### Screening gallium-doped crystals for a chosen substitution energy

We have 9 gallium-doped crystals, and we want the one whose substitution energy comes to 0.9 eV, give or take 0.2 eV. Each candidate gets its own PBE calculation in Quantum ESPRESSO 7.5. Earlier calculations give us the change in volume per atom of every candidate, as listed here:

| candidate | crystal structure | defect | change in volume (%) |
|---|---|---|---|
| CdAl2O4 | spinel | Ga-doped, cell of 56 atoms | −0.6 |
| Cu2ZnSnS4 | I-4 | Ga-doped, cell of 32 atoms | −1.8 |
| Al2AsP | R3m | Ga-doped, cell of 32 atoms | 0.1 |
| SiGeN2O | Cm | Ga-doped, cell of 30 atoms | 3.3 |
| Co2SiO4 | spinel | Ga-doped, cell of 28 atoms | 2.0 |
| ZnAl6 | R-3m | Ga-doped, cell of 28 atoms | 0.3 |
| Si3Ge | R-3m | Ga-doped, cell of 32 atoms | 0.1 |
| Si2N2O | Cmc2_1 | Ga-doped, cell of 30 atoms | 2.5 |
| HfGe2SnO8 | I-4 | Ga-doped, cell of 48 atoms | 0.6 |

Among gallium-doped crystals, earlier results show that a larger change in volume per atom mostly comes with a higher substitution energy. This guides which candidate we try next.

Starting with Ga-doped ZnAl6, the substitution energy is 0.1 eV. With the value below the target, Ga-doped Co2SiO4 is tried next for its larger change in volume per atom of 2.0 %. The result is 2.7 eV. Linearly, the last two results point to a change in volume per atom near 0.8 %. The closest candidate still open is Ga-doped HfGe2SnO8 at 0.6 %, which gives 1.5 eV. After three runs, the picture is this. Based on our results and the rule behind the search, the wanted crystal should have a change in volume per atom between 0.3 % and 0.6 %. When we check the untried candidates, not one of them has a change in volume per atom in that interval. So we close the search without finding it. For reference, the closest value we saw was Ga-doped HfGe2SnO8's, 1.5 eV.